### Search for the strain along [001] under uniaxial stress that gives Al4SbAs2P (Pm) the wanted band gap

Here the question is at what strain along [001] under uniaxial stress the band gap of Al4SbAs2P (Pm) comes to 0.457 eV within 0.005 eV, and it is answered by PBEsol calculations run in VASP. At -0.75, 0, +0.75 and +1.5 %, and at no other setting, runs could be performed.

Starting at 0 %, the calculation yields 0.527 eV.

A second run at +1.5 % is needed, since the first value lies above the target and says nothing about the direction. It returns 0.456 eV. The result meets the target of 0.457 eV within the tolerance, which ends the search.